Calculations with PET-OMAD-S in UPET 0.3.1, done one candidate at a time, were used to find which of 14 crystals that contain scandium has a density of 4.7 g/cm³, within 0.2 g/cm³.

Candidates with their known mean atomic mass:

```
candidate	structure	mean atomic mass (u)
ScInN2	C2	46.9
Sc2GaPt8Sb	R3m	153.5
Y2Sc3GaN6	R3	38.9
ScAl7N8	Cm	21.6
ScNi2Sn	Heusler	70.3
ScAl2Ga3N6	Cm	32.7
YSc3In3N7	R3m	47.6
Y3ScSb4	Pm-3m	99.8
ScAl2Ga4SbN8	I-4m2	38.2
ScTaGa2Si2	C2	70.3
ScTaGa2	Pmm2	91.3
ScGaSi2O7	C2	25.7
Y2ScAlN4	P4mm	38.2
Sc2PdPt	Heusler	97.9
```

For crystals that contain scandium, previous results show a trend: higher mean atomic mass, mostly higher density. The choice of candidates follows it.

1. The calculated density of ScAl7N8, the first candidate, is 3.3 g/cm³.
2. The result is too low. Y2Sc3GaN6, whose mean atomic mass is 38.9 u and so higher, gives 4.6 g/cm³.

That is close enough to 4.7 g/cm³ to be within the tolerance, so this crystal is the one sought.